Which thickness of a film with (11-20) faces gives MgCdSeS (P3m1) the required electron affinity

We search for the thickness of a film with (11-20) faces that brings the electron affinity of MgCdSeS (P3m1) to 3.459 eV within 0.020 eV, using r2SCAN in VASP. The available runs cover 6.2, 8.3, 10.4 and 12.5 Å and no settings in between.

Starting at 12.5 Å, the result is 3.781 eV.

The search opens at the extreme end of the range, and the result there is too high. That leaves settings on one side only. We run 10.4 Å next and obtain 3.692 eV.

That moves toward the target but falls short, so we continue to 8.3 Å and get 3.663 eV.

The direction is right and the step too small. A run further on, at 6.2 Å, yields 3.446 eV.

That result meets the tolerance, and the search ends after four runs.